We look for the share of Ge replaced by Sn that brings the mean nearest-neighbour distance of GeS (single layer) to 2.417 Å, allowing a tolerance of 0.008 Å. The calculations use PBE in VASP. Calculations are available only at 0, 25, 50, 75 and 100 %, so the answer has to be one of these settings.

Starting at 50 %, we find 2.471 Å. This is too high, and a single run does not tell us which way to move, so a second run is made at 0 %. It gives 2.416 Å.

This is within the tolerance, so the search ends here. Interpolation between the calculated points puts the setting for exactly 2.417 Å at about 0.9 %.